**The volume per atom across crystals of three elements and the search for a target value**

Which of 11 crystals of three elements has a volume per atom of 9.9 Å³, within 0.4 Å³? The volume per atom is calculated for one candidate at a time with PBE in VASP 6.6.1. The following table gives the mean atomic mass, which is known for all candidates.

| candidate | structure | mean atomic mass (u) |
|---|---|---|
| InHgO2 | P6_3/mmc | 86.85 |
| ZrHO | half-Heusler | 36.08 |
| HfV3Mn12 | Pmm2 | 61.91 |
| TiSi3O8 | Immm | 21.68 |
| HfTi6N7 | C2/m | 40.27 |
| CoCu2Pt | P4mm | 95.28 |
| AgOsS3 | R3c | 78.86 |
| HoAl3Ni2 | P6/mmm | 60.54 |
| In6As5P | P3m1 | 91.21 |
| NiPt5Sn5 | P2_1/m | 147.97 |
| Li4SO3 | P3m1 | 13.48 |

Earlier results for crystals of three elements show a tendency for the volume per atom to be larger when the mean atomic mass is higher. This is used to guide the selection.

Starting with In6As5P, we obtain a volume per atom of 29.1 Å³.

This is too high, so a crystal with a lower mean atomic mass comes next: Li4SO3, whose mean atomic mass is 13.48 u. It gives 10.3 Å³.

This crystal matches the target of 9.9 Å³ within the tolerance and is the one that was looked for.